# Selecting from crystals that contain selenium by mean nearest-neighbour distance

Goal: among 9 crystals that contain selenium, a crystal with a mean nearest-neighbour distance of 2.8238 Å (within 0.0200 Å). Each candidate was run singly with PBEsol in VASP.

Listed below is the mean atomic mass of each candidate, known in advance.

```
candidate       structure  mean atomic mass (u)
BiTeSe               C2/m                 138.5
In3AgSe2N2          P-4m2                  79.8
ZnHgSeS              Pmm2                  94.3
Cd5HgSe2S4           P3m1                  87.4
Li2NbBiSe6            R-3                  79.0
Sn2Pb3Se4S            R3m                 120.7
Cd2Ge2Te3Se          Pmmm                 104.0
MgZn3Cd4Te5Se3         Pm                  96.6
GdNbSe4              C2/c                  94.3
```

The next candidate was chosen using earlier results for crystals that contain selenium, in which a higher mean atomic mass mostly came with a larger mean nearest-neighbour distance.

1. The search began with In3AgSe2N2. Result: 2.3412 Å.
2. Too low, so a crystal with a higher mean atomic mass was taken next: BiTeSe (mean atomic mass 138.5 u). It gave 2.8213 Å.

That matched the target of 2.8238 Å within the tolerance, and the search among crystals stopped here.